## Search among films with (100) faces that contain silicon for a target work function

Candidates are taken from 16 films with (100) faces that contain silicon and calculated one by one with VASP 6.6.1 at the PBE level, until one has a work function within 0.030 eV of 4.874 eV.

Table: mean nearest-neighbour distance per candidate, from earlier calculations.

| candidate | crystal structure | film | mean nearest-neighbour distance (Å) |
|---|---|---|---|
| Ti2CoNiSi2(100) | Pmn2_1 | 5.5 Å | 2.376 |
| W2MoSi6(100) | C2/m | 7.9 Å | 2.553 |
| Co2NiSi6(100) | Immm | 5.7 Å | 2.307 |
| TaWSi4(100) | Cmmm | 4.6 Å | 2.577 |
| Fe2SiGe(100) | P2_1 | 4.6 Å | 2.337 |
| HfTiSi2Ge2(100) | C2 | 6.6 Å | 2.623 |
| CoRuSi2(100) | P2_1 | 4.6 Å | 2.327 |
| PdPtSi2(100) | Pmn2_1 | 5.4 Å | 2.401 |
| CoNiMoSi6(100) | I4mm | 3.6 Å | 2.321 |
| CoNiSi4(100) | P4/nmm | 7.6 Å | 2.316 |
| Co3Ni2Si10(100) | C2/m | 11.0 Å | 2.298 |
| TiTaSi2(100) | Immm | 7.1 Å | 2.570 |
| ZrTiSi2Ge2(100) | C2 | 8.8 Å | 2.578 |
| WMoSi4(100) | Cmmm | 4.6 Å | 2.533 |
| Hf2TiNbSi4(100) | – | 7 Å, Nb at the surface | 2.501 |
| TiCoNiSi6(100) | I4mm | 5.5 Å | 2.347 |

In earlier results for films with (100) faces that contain silicon, mean nearest-neighbour distance and work function mostly move in opposite directions: a larger mean nearest-neighbour distance means a smaller work function. This informs which candidate is tried.

TiTaSi2(100) is calculated first. Result: 4.040 eV. Below target. A candidate with a smaller mean nearest-neighbour distance is taken: Co3Ni2Si10(100), mean nearest-neighbour distance = 2.298 Å, giving 4.887 eV. With 4.887 eV, Co3Ni2Si10(100) meets the target of 4.874 eV after two runs.